Task: find the biaxial strain in the (11-20) plane at which the density of YSc4In2N7 (R3m) reaches 6.053 g/cm³, within 0.010 g/cm³. Calculations with PBEsol in VASP answer this. Calculations can be set up at -3, -2, -1 and 0 % and at no other settings.

The first run, at 0 %, gives 5.885 g/cm³. The current value is too low, and stretching a crystal usually lowers its density. The search therefore moves to -1 %. The result there is 5.971 g/cm³. A straight line through the last two runs reaches the target near -2.0 %. The nearest available setting, -2 %, gives 6.056 g/cm³. This is close enough to 6.053 g/cm³. The search is complete.